Task: pick out, from 9 crystals that contain titanium, one with a density of states near the Fermi level of 0.44 states/eV per atom (within 0.01 states/eV per atom). The density of states near the Fermi level comes from PBE+rVV10L runs in VASP, one crystal per run. The calculations used structures already relaxed with a different method, r2SCAN.

The table below gives the known mean atomic mass of each candidate.

```
candidate	structure	mean atomic mass (u)
HfTiWC2	R3m	86.8
HfTiNbN3	I4mm	60.2
Ti2VCN2	I4mm	31.1
Ti2MoCN2	I4mm	38.6
Ti2NbCN2	I4mm	38.1
TiAl6Ru3	Amm2	51.3
HfTiMo2C4	C2/m	58.3
TiWSi4	Amm2	57.3
TiWO4	Cmmm	49.3
```

Earlier results for crystals that contain titanium show a pattern. Those with a higher mean atomic mass mostly have a lower density of states near the Fermi level. This guides our choice.

Start with HfTiWC2. The calculated density of states near the Fermi level is 0.32 states/eV per atom. The result is below the target. We move to HfTiNbN3, with a lower mean atomic mass of 60.2 u. Its result is 0.33 states/eV per atom. Too low. The next candidate should have a lower mean atomic mass. We take Ti2MoCN2 (38.6 u), which gives 0.44 states/eV per atom. This is the crystal we were looking for.